# Biaxial strain in the (001) plane required for a given mean nearest-neighbour distance of ZrN (rock salt)

Calculations with PET-OMAD-S, carried out in UPET, are used to find the biaxial strain in the (001) plane that brings the mean nearest-neighbour distance of ZrN (rock salt) to 2.264 Å, within 0.001 Å. Calculations are available only at the following settings: 0, +0.8, +1.6 and +2.4 %.

A first calculation at 0 % returns 2.275 Å.

Too high a value at the very first setting, which lies at one end of the range, leaves settings on one side only. Of these, +0.8 % is tried next and gives 2.269 Å.

On a straight line through the previous two results the target falls at about +1.47 %. Running at +1.6 %, the nearest setting, gives 2.263 Å.

The search is complete after three runs, since the result lies within the tolerance.